Choosing pressure to set the lattice parameter a of MnTe (NiAs type)

Question: what pressure gives MnTe (NiAs type) a lattice parameter a of 3.958 Å, within 0.005 Å? The runs below use PBEsol as implemented in VASP. I can run calculations only at the following settings: 0, 1, 2 and 3 GPa.

I start at 0 GPa and obtain 3.988 Å. Result so far: too high. It is known that pressure usually shortens the lattice parameters, which points to 1 GPa. That run gives 3.957 Å.

This meets the target within the tolerance, which ends the search after two runs. Exactly 3.958 Å would lie at roughly 0.97 GPa, interpolating between runs.